**Adjusting biaxial strain in the (001) plane to reach a chosen volume per atom in W4Se7S (Cm)**

I wanted to find the biaxial strain in the (001) plane at which the volume per atom of W4Se7S (Cm) reaches 17.973 Å³, within 0.040 Å³, using PET-OMAD-S+D3(BJ) calculations in UPET 0.3.1. Only the settings -3, -2, -1 and 0 % are open to me for calculations.

The first run, at −1 %, gave 18.261 Å³. At this point the result is too high. I know that stretching a crystal usually gives it more volume, so the next setting to try is −2 %. It gave 17.971 Å³. The result lies within the tolerance of the target, so no further runs are needed.